### Locating a specified Young's modulus among crystals of space group P6_3/mmc

Candidates: 11 crystals of space group P6_3/mmc. The Young's modulus of each is calculated in turn with PET-OMat-S in UPET until one reaches 126.99 GPa within 10.00 GPa. For each candidate, volume per atom is already available from earlier calculations:

```
candidate,volume per atom (Å³)
RuMoN2,10.05
Nb2Al3Pt,15.86
ScTi2N,15.26
LaZnSi,22.60
LiTi2,16.26
NbMoN2,10.57
RbBiTe2,39.97
Ti2SnB,16.16
LiErTa,20.38
Pt2Bi3,25.54
ScMoC2,11.11
```

Earlier results for crystals of space group P6_3/mmc show that a larger volume per atom mostly goes with a lower Young's modulus. This guides the choice among crystals of space group P6_3/mmc. Candidate 1: Pt2Bi3. Result: 55.60 GPa. The result is below the target, so the next candidate has a smaller volume per atom: LiErTa, at 20.38 Å³. It gives 62.16 GPa. The last value is too low. Moving to a smaller volume per atom, the next candidate is LiTi2, with 16.26 Å³. It gives 85.13 GPa. To raise the value, a crystal with a smaller volume per atom is taken: ScTi2N, at 15.26 Å³. Its result is 128.99 GPa. The target of 126.99 GPa is met by this crystal, and the search stops here.